Using EAM in LAMMPS 22 Jul 2025, we search for the share of W replaced by Zr at which the lattice parameter c of W3Mo (Cmmm) equals 17.958 Å, give or take 0.008 Å. Since calculations could be done at 0, 4.17, 8.33 and 16.67 % only, the question must be answered among these values.

At 8.33 %, the starting point, the result is 17.980 Å. This is too high, and a single run does not tell us which way to move, so a second run is made at 0 %. It gives 17.909 Å.

Fitting a straight line to the last two runs puts the target at about 5.7 %. We take 4.17 %, as close as we can get, and find 17.941 Å. No available setting meets the tolerance. The neighbouring settings 4.17 % and 8.33 % bracket 17.958 Å, yet both miss it. 4.17 % comes closest, with 17.941 Å, and linear interpolation puts the target at roughly 6.0 %.